We want to find the biaxial strain in the (100) plane at which FeNi2Pt (Pmma) has a density of 12.905 g/cm³, to within 0.030 g/cm³. The calculations are done with EAM in LAMMPS. Each run must use one of the settings -1.5, 0, +1.5 and +3 %. Other settings are not available.

We start at 0 % and obtain 13.123 g/cm³. Known from physics: stretching a crystal usually lowers its density. With the current value too high, the search moves to +1.5 % and obtains 12.909 g/cm³. This lies within the tolerance around the target of 12.905 g/cm³, so the search ends after two runs.